Here the question is which of 13 crystals of the Cu3Au type reaches a density of states near the Fermi level of 0.419 states/eV per atom, within 0.030 states/eV per atom. We answer it by calculating one candidate after another with MS2 in GPAW. All calculations start from structures that PBEsol had already relaxed. The following table gives the known mean atomic mass of all candidates.

| candidate | mean atomic mass (u) |
|---|---|
| TaCo3 | 89.44 |
| Sc3Al | 40.46 |
| LuIn3 | 129.86 |
| TiZn3 | 61.00 |
| Fe3Pt | 90.65 |
| LuGa3 | 96.03 |
| LuAl3 | 63.98 |
| Cu3Au | 96.90 |
| GaFe3 | 59.31 |
| Fe3Ni | 56.56 |
| Fe3Pd | 68.49 |
| CoNi3 | 58.75 |
| Fe3Ge | 60.04 |

Earlier results indicate that, within crystals of the Cu3Au type, the density of states near the Fermi level is mostly lower where the mean atomic mass is higher. This trend guides the selection. The first candidate is TiZn3, and its density of states near the Fermi level is 0.749 states/eV per atom. Too high, so we pick a crystal with a higher mean atomic mass. The choice is TaCo3, at 89.44 u, which gives 0.556 states/eV per atom. The value lies above the target, and Cu3Au, with a higher mean atomic mass of 96.90 u, comes next. The calculation yields 0.274 states/eV per atom. From the last two results, a linear estimate places the target at a mean atomic mass of about 93.06 u. We choose Fe3Pt, whose mean atomic mass of 90.65 u is nearest, and obtain 1.008 states/eV per atom. A linear estimate calls for a mean atomic mass of about 95.67 u. The nearest candidate still untried is LuGa3, at 96.03 u, and its result is 0.399 states/eV per atom. This meets the target of 0.419 states/eV per atom, so this crystal is the one sought.